Here the aim is to adjust the biaxial strain in the (0001) plane until the density of ZnCdO2 (P3m1) comes within 0.01 g/cm³ of 6.35 g/cm³. Each run is a calculation with PBEsol in VASP 6.6.1. In the present case, a calculation can be run at -2.25, -1.5, -0.75 and 0 % only.

To begin with, we try 0 %, and the result is 6.25 g/cm³. The current value is too low. From physics we expect the following: stretching a crystal usually lowers its density. Following this, we continue with -1.5 % and obtain 6.35 g/cm³. With this result the target is met within the tolerance. In total the search required two runs.